At what pressure does Y (hcp) reach a density of states near the Fermi level of 1.935 states/eV per atom, within 0.005 states/eV per atom? I worked it out with PBEsol calculations in ABINIT. For this I'm restricted to runs at 0, 1.5, 3, 4.5 and 6 GPa.

I started at 0 GPa and got 1.947 states/eV per atom. With the first run placed at one end of the range of settings and its result too high, all remaining candidates lie on a single side. Among them, 1.5 GPa comes next, and it gives 1.920 states/eV per atom. Between the neighbouring settings 0 GPa and 1.5 GPa, the result crosses 1.935 states/eV per atom, yet both miss the tolerance. The best I have is 0 GPa, at 1.947 states/eV per atom. If you draw a straight line between the two, it reaches 1.935 states/eV per atom at about 0.7 GPa.